### Finding a crystal with a chosen effective electron mass among crystals that contain arsenic

The question in this section is which of 13 crystals that contain arsenic has an effective electron mass of 0.264 mₑ, to within 0.020 mₑ. The effective electron mass was calculated one candidate at a time with r2SCAN+rVV10 in VASP.

For each of the candidates, the band gap is known from previous calculations. These values are given below.

| candidate | band gap (eV) |
|---|---|
| GaInAsP (P-4m2) | 0.90 |
| TiCoAs (half-Heusler) | 1.45 |
| B6AsN5 (R32) | 1.89 |
| Al6AsN5 (R32) | 1.04 |
| Pb4As2Te2S5 (R-3m) | 0.39 |
| Al2SbAs (P3m1) | 0.75 |
| As2Te2S (R3m) | 0.50 |
| Al2B4As3N3 (Amm2) | 0.81 |
| AlGa2B3As3N3 (P-62m) | 0.79 |
| Mg2AsPSe6 (R3) | 1.92 |
| Ga6AsN5 (R32) | 0.33 |
| As4Te3S3 (Cm) | 0.63 |
| SnAsBr (P3m1) | 0.50 |

For crystals that contain arsenic, earlier results suggest that a larger band gap usually goes with a larger effective electron mass. This trend helped to decide which candidate to try next.

The calculation for As2Te2S, the first candidate, gives 0.102 mₑ. As this is too low, a crystal with a larger band gap was needed, and As4Te3S3, at 0.63 eV, gives 0.236 mₑ. A linear estimate based on the last two results suggests a band gap of about 0.66 eV. Of the remaining crystals, Al2SbAs (0.75 eV) lies nearest to this, and its result is 0.135 mₑ. This is further from the target than before, despite the band gap of Al2SbAs, so the band gap alone cannot guide the search. I carried on nonetheless. Since the result is too low, I moved to Al2B4As3N3, whose band gap is larger at 0.81 eV, and this gives 0.604 mₑ. Since the result is too high, I moved to AlGa2B3As3N3, whose band gap is smaller at 0.79 eV, and this gives 0.275 mₑ. This lies close enough to the target of 0.264 mₑ, so the search ended with this crystal after five runs.